We look for the strain along [001] under uniaxial stress at which TaAl2Ni (I-4m2) has a volume per atom of 14.653 Å³. A difference of 0.010 Å³ is allowed. The runs use PBE in Quantum ESPRESSO. We can only run the calculation at -4.5, -3, -1.5 and 0 %. No other settings are available.

At -4.5 %, the first run gives 14.602 Å³. With the value too low, and knowing that stretching a crystal usually gives it more volume, we choose -3 %. This run gives 14.659 Å³. That is within the tolerance, so the search stops here. An interpolation between the runs puts exactly 14.653 Å³ at about -3.16 %.